## Matching a required band gap of PbTiO3 (P4mm) through the biaxial strain in the (100) plane

This search looked for the biaxial strain in the (100) plane that gave PbTiO3 (P4mm) a band gap of 1.638 eV, within 0.003 eV. The band gap was calculated with PBEsol, using GPAW 26.7.0. The only settings at which runs could be carried out were -1.5, -0.75, 0, +0.75 and +1.5 %.

A first run was made at -0.75 %. It gave 1.591 eV.

The value was below the target. Since one run could not show the direction, a second run was made at 0 %, which gave 1.626 eV.

The change went the right way but fell short of the target, so I went further, to +1.5 %. It gave 1.636 eV.

Since this lay within the tolerance, no further runs were needed, and three runs had been made in total.